## Selecting from sheets that contain sulfur by interlayer binding energy

The search covers 12 sheets that contain sulfur, and ends when a candidate with an interlayer binding energy of 0.43 J/m², within 0.01 J/m², is found. Each rev-vdW-DF2 calculation is done in VASP 6.6.1.

Earlier calculations give the following layer spacing for the candidates:

| candidate | form | layer spacing (Å) |
|---|---|---|
| GaInS2 | turned 180°, S over In | 8.02 |
| WS2 | parallel, S over S | 6.81 |
| WTeS | turned 180°, S over W | 6.63 |
| Bi2S3 | parallel, S over Bi | 9.50 |
| Ge2Sb2S5 | turned 180°, S over S | 16.40 |
| TaS2 | parallel, S over S | 6.48 |
| GaS | parallel, S over S | 8.37 |
| NbS2 | turned 180°, S over a hollow | 5.93 |
| GeSb2Te3S | turned 180°, Te over Te | 14.53 |
| MgSiS3 | turned 180°, S over S | 9.56 |
| GeBiSbS4 | turned 180°, S over a deeper S | 12.84 |
| NiSO | turned 180°, O over Ni | 4.63 |

For sheets that contain sulfur, previous results suggest that the interlayer binding energy is mostly lower when the layer spacing is larger, and the candidates are chosen with this in mind.

1. The search starts with GaInS2, which gives 0.25 J/m².
2. The value is below the target. The next candidate has a smaller layer spacing: NiSO, at 4.63 Å, which gives 0.56 J/m².
3. Drawing a straight line through the two latest results gives a layer spacing of about 6.05 Å. NbS2, with 5.93 Å, is the nearest of those remaining and gives 0.43 J/m².

This is the crystal that matches 0.43 J/m², so the search finishes here.